## A target Fermi velocity among crystals that contain sulfur

Search among 13 crystals that contain sulfur for one with a Fermi velocity of 6.8 ×10⁵ m/s, with a tolerance of 0.1 ×10⁵ m/s. The Fermi velocity of each candidate is calculated in turn, with PBEsol in GPAW. Mean nearest-neighbour distances for each candidate, from earlier calculations:

| candidate | structure | mean nearest-neighbour distance (Å) |
|---|---|---|
| CuBiS2 | P3m1 | 2.39 |
| CdPbSeS | P4/mmm | 2.87 |
| TaNbCS | Imm2 | 2.32 |
| BeSnS2 | P-4m2 | 2.29 |
| CuS | P4_2/mmc | 2.27 |
| AuBiS2 | P3m1 | 2.57 |
| WS | WC type | 2.47 |
| Ni2SeS | R-3m | 2.34 |
| VCuSeS | Pmm2 | 2.29 |
| In2TeS | P4/mmm | 2.94 |
| CuSbS2 | P3m1 | 2.34 |
| InAuS2 | P3m1 | 2.46 |
| HgPbTeS | P4/mmm | 2.92 |

Earlier results for crystals that contain sulfur show that those with a larger mean nearest-neighbour distance mostly have a higher Fermi velocity. This guides the choice among the candidates.

First candidate: AuBiS2, with a Fermi velocity of 5.0 ×10⁵ m/s. Too low. Next is CdPbSeS, which has a larger mean nearest-neighbour distance (2.87 Å), giving 6.8 ×10⁵ m/s. This is the crystal we were looking for, so the search stops here.